Target: minimum direct gap of LiInTl2Cl6 (P-3m1) equal to 3.125 eV, tolerance 0.020 eV. Variable: pressure. Method: PBE. Program: VASP 6.6.1. Runs are available only at the following settings: 0, 2, 4 and 6 GPa.

The initial calculation at 0 GPa yields 3.564 eV. First run: boundary setting, value too high. Consequently only one direction is open. The next run, with 2 GPa, returns 3.266 eV. The last step went in the right direction but not far enough. The next run is at 6 GPa, further on, and gives 3.113 eV. This value lies within the tolerance around the target of 3.125 eV, so the search stops here. Interpolating between the calculated points, 3.125 eV corresponds to a setting of about 5.69 GPa.

Each run described above appears below, ordered by time of execution.

| pressure (GPa) | minimum direct gap (eV) |
|---|---|
| 0 | 3.564 |
| 2 | 3.266 |
| 6 | 3.113 |